The mean nearest-neighbour distance of ScN (rock salt) should come to 2.1553 Å (tolerance 0.0040 Å). The biaxial strain in the (001) plane is varied, and each setting is calculated with PBEsol in the unnamed code. Runs can be done only at -3.6, -2.4, -1.2 and 0 %.

Beginning with −1.2 %, the value comes out at 2.2062 Å. Current value too high. As stretching a crystal usually moves its atoms apart, −2.4 % is the setting to try now. It gives 2.1794 Å.

Straight-line estimate: −3.5 %. The run at −3.6 %, nearest to it, yields 2.1526 Å. With 2.1526 Å at −3.6 %, the search ends.

All runs described above are listed below in the order they were made.

```
strain (%)  mean nearest-neighbour distance (Å)
−1.2                                     2.2062
−2.4                                     2.1794
−3.6                                     2.1526
```